# Search over biaxial strain in the (001) plane for a target band gap in ZrO2 (I4_1/amd)

This section describes a search for the biaxial strain in the (001) plane that brings the band gap of ZrO2 (I4_1/amd) to 3.46 eV, within a tolerance of 0.03 eV. All runs used PBE in CP2K 2026.2. Only the settings -1.5, 0, +1.5 and +3 % are accessible in these calculations.

The first run, at 0 %, gives 3.84 eV.
The value is above the target. Since one run alone cannot tell us which way to go, we tried -1.5 % next and obtained 4.02 eV.
A straight line through the last two runs reaches the target at about +3.2 %. The nearest available setting is +3 %, which gives 3.48 eV.
This is within the tolerance, so the search is complete.